### Finding the shear strain between [0001] and [11-20] that gives Ag (P6_3/mmc) a chosen Fermi velocity

For Ag (P6_3/mmc), the question is at which shear strain between [0001] and [11-20] the Fermi velocity reaches 13.27 ×10⁵ m/s, within 0.02 ×10⁵ m/s. Calculations with PBE+D3(BJ) in VASP 6.6.1 answer it one run at a time. These calculations start from structures that had already been relaxed, using r2SCAN rather than the method applied here. Only the following settings can be computed: 0, +1.5, +3 and +4.5 %.

A first calculation at 0 % yields 13.60 ×10⁵ m/s. The first run already used a setting at one end of the available range, and its result came out too high. That leaves only settings on one side to try, so the next run uses +1.5 %. It gives 13.43 ×10⁵ m/s. Following a straight line through the latest two runs leads to roughly +2.9 %. At +3 %, the closest setting, the value is 13.27 ×10⁵ m/s. This result is within the tolerance, which brings the search to an end.